For ZnBeS2 (P-4m2), the question is which strain along [100] under uniaxial stress yields a c-axis lattice thermal conductivity at 300 K of 22.6 W/(m K), within 0.1 W/(m K). The answer is sought through PET-OMAD-S calculations performed with UPET. The admissible settings are limited to -3.6, -2.4, -1.2 and 0 %.

The first run, at 0 %, gives 22.0 W/(m K). An extreme setting was used for the first run, and the resulting value fell short of the target. The remaining settings all lie on one side of it. Of these, -2.4 % came next and gave 23.2 W/(m K). On a linear estimate from the last two runs, about -1.2 % is required. The run at -1.2 %, closest to this, gives 22.6 W/(m K). With this result inside the tolerance, the search stops.